Thickness of a film with (11-20) faces required for a target ionisation energy in Zn3CdSe2S2 (P3m1)

Search over thickness of a film with (11-20) faces for Zn3CdSe2S2 (P3m1). Goal: ionisation energy 5.73 eV ± 0.01 eV. Each run uses PBE in the unnamed code. Runs are available only at 4, 6, 8 and 10 Å.

Run 1 at 4 Å yields 6.01 eV. Run one sat at the edge of the available settings and came out too high. With one side left to search, 8 Å is next. Result: 5.88 eV. Not far enough yet. Continuing in the same direction to 10 Å: 5.74 eV. The target is 5.73 eV, and this result is within tolerance. The search ends after three runs.